Screening crystals that contain gallium for a target lattice thermal conductivity at 300 K

The aim is to find which of 11 crystals that contain gallium has a lattice thermal conductivity at 300 K of 14.9 W/(m K), to within 0.7 W/(m K). The lattice thermal conductivity at 300 K is calculated for one candidate at a time with PBEsol in the unnamed plane-wave code.

The transverse speed of sound of each candidate, known from earlier calculations, is listed below.

| candidate | structure | transverse speed of sound (km/s) |
|---|---|---|
| GaAlAs2 | P3m1 | 2.985 |
| Ga2SbAs | P3m1 | 2.529 |
| AlGaInP3 | Imm2 | 3.302 |
| AlGa2Sb2As | Imm2 | 2.586 |
| Al2Ga2InP5 | Imm2 | 3.511 |
| Al2GaSbAs2 | P3m1 | 2.811 |
| Ga3In2P5 | R3m | 3.062 |
| Al2GaInSb4 | P-4m2 | 2.331 |
| Al2Ga4Sb3P3 | P3m1 | 2.823 |
| AlGaSbAs | P3m1 | 2.629 |
| AlGa2In2Sb5 | R3m | 2.131 |

The choice is guided by earlier results for crystals that contain gallium: in these, the lattice thermal conductivity at 300 K is mostly higher where the transverse speed of sound is higher.

The first candidate is AlGaInP3, with a lattice thermal conductivity at 300 K of 31.1 W/(m K).

The result exceeds the target, so a crystal with a lower transverse speed of sound is needed. Al2GaInSb4, with 2.331 km/s, gives 14.9 W/(m K).

This crystal is therefore the one that was looked for, and no further candidates need checking.